# Finding the strain along [100] under uniaxial stress that gives SiGe5P6 (Cm) a chosen minimum direct gap

For SiGe5P6 (Cm), the minimum direct gap should reach 0.366 eV, within 0.008 eV. The task is to find the strain along [100] under uniaxial stress at which this happens. Each run is an LDA calculation in SIESTA. The structures used here come from an earlier relaxation with PBE+D3(BJ). The set of possible settings is -1.2, 0, +1.2 and +2.4 %, and no others can be run.

The first calculation is at 0 %. The result is 0.426 eV.

The first result is too high. It is not yet clear which way to go. To find out, a run at +1.2 % follows. It gives 0.482 eV.

A straight line through the last two runs reaches the target at about −1.3 %. The nearest available setting is −1.2 %. It gives 0.369 eV.

This value is close enough to 0.366 eV. No further runs are needed.